**Finding the strain along [010] under uniaxial stress that gives LiSiNO (Pca2_1) a chosen minimum direct gap**

The question here is at which strain along [010] under uniaxial stress the minimum direct gap of LiSiNO (Pca2_1) reaches 7.085 eV, to within 0.020 eV. We answer it with HSE06@PBE calculations in GPAW. The structures themselves come from an earlier relaxation with PBE, not from the method used for the properties. Keep in mind that the search is limited to the settings -3.6, -2.4, -1.2 and 0 %, because runs can only be carried out at these.

At 0 %, the starting point, the calculation yields 6.857 eV. We started at the edge of the range of settings. That result was too low, which left only the settings on one side as candidates. Of these, -1.2 % came next, with a result of 6.956 eV. A straight line through the last two runs reaches the target at about -2.8 %. The nearest available setting is -2.4 %, which gives 7.045 eV. We are closer but not there yet. Continuing in the same direction to -3.6 %, we find 7.128 eV. The search ends without a setting that meets the target. The target of 7.085 eV lies between the results for -3.6 % and -2.4 %, which are neighbouring settings, but neither result is within the tolerance. The closer of the two is -2.4 %, with 7.045 eV. A straight line between the two results reaches the target at about -3.0 %.

For reference, all of these runs are collected in the following table, in the order they were carried out.

```
strain (%)  minimum direct gap (eV)
0                             6.857
-1.2                          6.956
-2.4                          7.045
-3.6                          7.128
```